### Finding the pressure that gives FeCo9 (P-6m2) a target mean nearest-neighbour distance

Which pressure brings the mean nearest-neighbour distance of FeCo9 (P-6m2) to 2.449 Å, within 0.001 Å? The answer is sought with PBE in VASP. Calculations are available only at the following settings: 0, 1.5, 3, 4.5 and 6 GPa.

Starting at 3 GPa, the run gives 2.460 Å. So far the result is too high. It is known that pressure usually brings the atoms closer together. The search therefore continues with 6 GPa and obtains 2.449 Å. With this value inside the tolerance, no further runs are needed.